### Finding the biaxial strain in the (0001) plane that gives InNi2SbO6 (R3) a chosen volume per atom

This search uses MACE-MPA-0 in MACE to find the biaxial strain in the (0001) plane at which InNi2SbO6 (R3) reaches a volume per atom of 11.386 Å³ within 0.020 Å³. Keep in mind that the search is limited to the settings -2, -1, 0, +1 and +2 %, because runs can only be carried out at these.

At +2 %, the starting point, the calculation yields 11.702 Å³. The result so far is too high. Since stretching a crystal usually gives it more volume, the next setting should lie on the side that corrects this, so we ran +1 %, which gave 11.572 Å³.

A linear estimate from the last two runs puts the target at roughly −0.4 %. The nearest setting available is 0 %, and the run there yields 11.446 Å³. That was a step the right way, yet too small. The next run is further on, at −1 %, and it yields 11.324 Å³. Neither −1 % nor 0 % gives a result within the tolerance, although the target of 11.386 Å³ lies between them and they are neighbours among the available settings. We therefore take 0 % as the closest, with 11.446 Å³. If the result changed linearly between the two, the target would be reached at about −0.5 %.